Aim: among 10 crystals that contain oxygen, find one with a Young's modulus of 170 GPa (tolerance 6 GPa). Each candidate is calculated in turn with MACE-MPA-0+D3(BJ), using MACE 0.3.16.

Volume per atom for each candidate, from earlier calculations:

| candidate | structure | volume per atom (Å³) |
|---|---|---|
| Lu4SO5 | C2 | 14.7 |
| MgTiCdSnO6 | R3 | 11.7 |
| CsAgO | Cmcm | 29.5 |
| KLaHf2O6 | P4/mmm | 13.8 |
| Mg2ZrHfTi2O10 | Cm | 12.5 |
| Ba2ZrPdO6 | Fm-3m | 14.1 |
| NaTaO3 | P4/mbm | 12.0 |
| BaSrSeO | P4/mmm | 26.7 |
| PbGeO3 | Cmcm | 12.5 |
| BaHfP2O8 | P-3m1 | 15.2 |

In earlier results for crystals that contain oxygen, a lower Young's modulus was mostly found together with a larger volume per atom. This steers the choice.

For CsAgO, taken first, the calculated Young's modulus is 19 GPa.

Too low, so next a crystal with a smaller volume per atom: BaHfP2O8 (volume per atom 15.2 Å³), which gives 98 GPa.

Result below target. Next candidate MgTiCdSnO6, whose volume per atom of 11.7 Å³ is smaller. It gives 169 GPa.

Match found: this is the crystal that was looked for. Search closed.